**Tuning the density of Co4Si3Ge (R3) by pressure**

Calculations with PBEsol in VASP are used to find the pressure at which the density of Co4Si3Ge (R3) comes to 7.85 g/cm³, to within 0.02 g/cm³. Calculations are available only at 0, 3, 6 and 12 GPa.

A first calculation at 6 GPa yields 7.67 g/cm³. The value obtained so far is too low. Since pressure raises the density, the next setting is 12 GPa, which gives 7.84 g/cm³. The value is thus close enough to the target of 7.85 g/cm³, and the search concludes.